The task: find the share of Sb replaced by P at which AlBSb2 (P-4m2) has a volume per atom of 20.905 Å³, to within 0.400 Å³. We compute with PBEsol in VASP 6.6.1. Runs are possible at 0, 25, 50, 75 and 100 %, and at no other setting.

The search begins at 50 %, which gives 18.989 Å³. The result lies below the target. To find the direction, we run at 100 %, which yields 15.704 Å³. Through the last two results, a straight line hits the target near 21 %. At 25 %, the nearest setting we can use, we get 21.086 Å³. With this run the target 20.905 Å³ is met within the tolerance. The search is complete after three runs.